At which share of Ni replaced by Pd does the mean nearest-neighbour distance of CoNi3Si2Ge2 (Pm) come to 2.309 Å, give or take 0.005 Å? We answer this with PBEsol runs in CP2K 2026.2. The available settings are limited to 0, 33.3, 66.7 and 100 %, and the answer must be sought among these.

The first run, at 0 %, gives 2.292 Å. First run was at the edge of the available settings, and the value fell short. That leaves only settings on one side to try. Running 33.3 % next: 2.319 Å. Between 0 % and 33.3 %, which sit next to each other among the available settings, the result passes through 2.309 Å, but neither run lands within the tolerance. We keep 33.3 % as the closest, at 2.319 Å. Drawing a straight line between the two gives about 21 % for the target.